Matching the lattice parameter a of CoSiGe (P4/nmm) to a target by changing the share of Si replaced by Al

Calculations with PET-OMat-S in UPET 0.3.1 are used to find at which share of Si replaced by Al the lattice parameter a of CoSiGe (P4/nmm) comes to 3.924 Å, within 0.007 Å. Calculations can be done at 0, 25, 50, 75 and 100 % only.

At 75 %, the first run gives 3.981 Å. This is too high. One run does not show which way to go, so a second run is made at 100 %. It gives 4.033 Å. A linear estimate from the last two runs puts the target near 48 %. We run at 50 %, the closest setting, and get 3.953 Å. A straight line through the last two runs reaches the target at about 32 %. The nearest available setting is 25 %. It gives 3.922 Å. That is close enough to 3.924 Å. No further runs are needed.